The question is which shear strain ε_xy gives ZnSe (zinc blende) a band gap of 1.05 eV, within 0.01 eV. Runs at several settings with PBE in the unnamed code answer it. For reference, the available settings are 0, +0.29, +0.57, +0.86, +1.14, +1.43, +1.71 and +2 %, and no others.

At 0 %, the first calculation yields 1.15 eV. A value above the target at the outermost setting leaves settings on one side only. The next, +0.86 %, yields 1.10 eV.

From the last two runs, a linear estimate gives roughly +1.72 %. The next run is at +1.71 %, the nearest available setting, with a result of 1.05 eV. This lies within the tolerance, so the search ends after three runs.

Below, the runs described in this text are set out in the order they were done.

```
strain (%),band gap (eV)
0,1.15
0.86,1.10
1.71,1.05
```